Finding the strain along [11-20] under uniaxial stress that gives TaSi3C4 (P3m1) a chosen transverse strain

The question is which strain along [11-20] under uniaxial stress brings the transverse strain of TaSi3C4 (P3m1) to 0.35 %, within 0.05 %. Calculations with r2SCAN in VASP 6.6.1 answer it. The set of possible settings is limited to -3, -1.5, +1.5 and +3 %.

At -1.5 %, the first result is 0.25 %. So far the result is too low. Since a crystal that is stretched in one direction usually shrinks across it, the next setting is -3 %. It gave 0.49 %. The results for -3 % and -1.5 % straddle 0.35 %. These settings are neighbours. Neither result is close enough. -1.5 % gives the nearest value, 0.25 %. A straight line between the two results meets the target near -2.1 %.